For Y2Sc3AlN6 (C2/m), the pressure was sought at which the band gap equalled 0.54 eV to within 0.01 eV. The runs used r2SCAN in the unnamed code. The workflow allowed runs at 0, 5, 10 and 15 GPa and at no other settings.

The search began at 0 GPa, which gave 0.60 eV. A value that was too high came from the first run, which had used the setting at the end of the range. The search therefore continued with 10 GPa on the only side left, and this run gave 0.49 eV. A straight line through the last two runs reached the target at about 5.5 GPa. The nearest setting available was 5 GPa, which gave 0.54 eV. The tolerance was met at this point, and the search ended.